For HfSe2 (single layer), we look for the biaxial strain in its plane at which the mean nearest-neighbour distance equals 2.73 Å within a tolerance of 0.01 Å. The answer is found by running PBE calculations in SIESTA at several settings. Calculations in this data set can be run only at 0, +1, +2 and +4 %, and no intermediate settings are available.

Starting at 0 %, the value obtained is 2.69 Å.
The result up to here was too low. Given that stretching a crystal usually moves its atoms apart, the appropriate next setting was +2 %, and it gave 2.71 Å.
A straight line through the last two runs reaches the target at about +4.0 %. The nearest available setting is +4 %, and the run there gives 2.73 Å.
As this lies within the tolerance of the target, the search ended at this point.